This entry determines, by PBE calculations in VASP 6.6.1, the strain along [0001] under uniaxial stress at which Zn7Se5S2 (R3m) attains a volume per atom of 22.777 Å³ within 0.010 Å³. For this question I am restricted to runs at 0, +0.75, +1.5 and +2.25 %.

The first run, at 0 %, gives 22.602 Å³. So far the result is too low. It is known that stretching a crystal usually gives it more volume. This points me to +1.5 %, and that run gives 22.781 Å³.

The result falls inside the tolerance, and I stop the search at this point. The runs, interpolated, place the exact value 22.777 Å³ near +1.466 %.